Target: an elastic constant C33 of 64 GPa, within 6 GPa, among 11 crystals that contain lanthanum. Each candidate is calculated separately with SevenNet-0 in SevenNet. The volume per atom of each candidate, known from earlier calculations, is listed below.

| candidate | structure | volume per atom (Å³) |
|---|---|---|
| LaLuSn6 | P4/mmm | 26.8 |
| LaTiSO2 | P4/mmm | 15.3 |
| LaScAlBiO6 | R3 | 13.4 |
| LaTiTeO2 | P4/mmm | 18.7 |
| LaAl3Hg | I4mm | 22.1 |
| KLaZr2O6 | P4/mmm | 14.6 |
| La2PN | P4/nmm | 23.8 |
| La2Ti3MnO10 | I-4m2 | 12.9 |
| LaTiSeO2 | P4/mmm | 16.6 |
| LaZnGa | P-6m2 | 23.5 |
| LaLu2BiO6 | P-3m1 | 16.1 |

The selection uses a trend seen in earlier results for crystals that contain lanthanum: a larger volume per atom mostly comes with a lower elastic constant C33.

The first candidate is LaTiSO2. Its elastic constant C33 comes out as 209 GPa. Too high. Moving to a larger volume per atom, La2PN (23.8 Å³) is calculated next and gives 137 GPa. The value is above the target. The next candidate, LaLuSn6, has a larger volume per atom (26.8 Å³) and gives 65 GPa. This crystal satisfies the tolerance for the target value 64 GPa, which ends the search after three runs.